# Search over share of Al replaced by Sc for the formation energy of Al4GaInN6 (Cm)

Which share of Al replaced by Sc brings the formation energy of Al4GaInN6 (Cm) to −1.0461 eV/atom, within 0.0070 eV/atom? PET-OMat-S calculations in UPET are made at several settings to find out. The available settings are limited to 0, 25, 50, 75 and 100 %.

At 0 %, the first result is −1.0041 eV/atom. With the extreme setting, the first result was too high. The search therefore continued on the one remaining side with 25 %, which gave −1.0433 eV/atom. This meets the target of −1.0461 eV/atom within the tolerance, and the search stops after two runs.